Searching crystals that contain ruthenium for a given formation energy

Target: a formation energy of -1.8216 eV/atom, within 0.0800 eV/atom. Candidates: 10 crystals that contain ruthenium. Each is calculated in turn with PBE in GPAW.

Known mean atomic mass of the candidates:

```
candidate,structure,mean atomic mass (u)
NiRuBi2,P-3m1,144.43
TaRu11,R32,107.73
Al4CoRhRu2,P4/mmm,58.99
ZrRuN2,R-3m,55.08
Co2CuRu3,Pm,80.77
CoRuSi4,P4/mmm,45.39
Sc2CoRuO6,C2/m,34.59
Ir2Ru,CdI2 type,161.84
Ca2RuSnO6,P4/mmm,39.59
SrCaRu2O6,Imm2,42.58
```

Among crystals that contain ruthenium, a higher mean atomic mass has mostly gone with a higher formation energy in earlier results. The choice follows this trend.

Starting with Al4CoRhRu2 gives -0.7453 eV/atom. That is too high, so the next candidate has a lower mean atomic mass: Ca2RuSnO6, at 39.59 u. It gives -1.8431 eV/atom. That matches -1.8216 eV/atom within the tolerance. The search stops after two runs.